Target minimum direct gap in crystals of space group P3m1

Which of 10 crystals of space group P3m1 has a minimum direct gap of 0.627 eV within 0.100 eV? Candidates calculated in turn with r2SCAN using VASP. Input structures: relaxed with PBE.

Listed below: candidates and mean atomic mass (known beforehand).

```
candidate   mean atomic mass (u)
Si4SnC5                     29.1
ZrSn3O8                     47.9
Mg6SeS5                     32.1
Si4GeC5                     24.5
Cd8Te3SeS4                  93.1
Sc3AlIn2N6                  39.6
Si4PbC5                     38.0
Cd2SeS                      84.0
Si5Sn                       43.2
MgZn3Cd2O6                  45.1
```

Among crystals of space group P3m1, those with a higher mean atomic mass have mostly had a smaller minimum direct gap in earlier results, so the search uses mean atomic mass as a guide.

Cd2SeS first. Result 1.051 eV.

Above target. The next candidate, Cd8Te3SeS4, has a higher mean atomic mass of 93.1 u and returns 0.584 eV.

This crystal fits. No further candidates checked.